For MgGeBiP (R3m), the question is which strain along [1-100] under uniaxial stress gives a Fermi velocity of 7.59 ×10⁵ m/s within 0.02 ×10⁵ m/s. It is answered with PBE calculations, run in VASP 6.6.1. Calculations can be run only at the settings -1.6, -0.8, 0, +0.8 and +1.6 %, so the answer has to be taken from among these values.

A first run is made at -0.8 %. It gives 7.66 ×10⁵ m/s. This lies above the target. To see which way the value moves, a second run is made at +0.8 %, which gives 7.48 ×10⁵ m/s. A linear estimate from the last two results places the target near -0.18 %, so the next run is at 0 %, the closest setting. It gives 7.58 ×10⁵ m/s. This meets the target of 7.59 ×10⁵ m/s within the tolerance, and no further runs are needed.